## Minimum direct gap among crystals of space group P3m1

The question addressed here is which of 12 crystals of space group P3m1 has a minimum direct gap of 3.34 eV, within 0.10 eV. The minimum direct gap is calculated for one candidate at a time with PBE in FLEUR MaX-R8.1. The calculations rest on crystal structures obtained beforehand by relaxation with PBEsol.

The table below gives the mean atomic mass, known in advance, for every candidate.

| candidate | mean atomic mass (u) |
|---|---|
| ScCuS2 | 43.2 |
| MgCd2AsP | 71.0 |
| Al2AsP | 40.0 |
| GaBSbP | 58.3 |
| LuScO3 | 53.6 |
| MgCdHgSe3 | 95.7 |
| MgZnPI | 61.9 |
| LaAlO3 | 42.8 |
| Si3GeC4 | 25.6 |
| BaAlSiH | 48.4 |
| Zn6CdHgS8 | 60.1 |
| Cd3HgTe4 | 131.0 |

For crystals of space group P3m1, the minimum direct gap has been found in most cases to decrease as the mean atomic mass increases, which informs the selection of the next candidate.

The search begins with MgCdHgSe3, for which the calculation gives 0.31 eV. As the result is too low, Si3GeC4 is chosen next, its mean atomic mass of 25.6 u being lower. It produces 3.30 eV. The value lies within the tolerance of the target, and the crystal sought has been identified after two runs.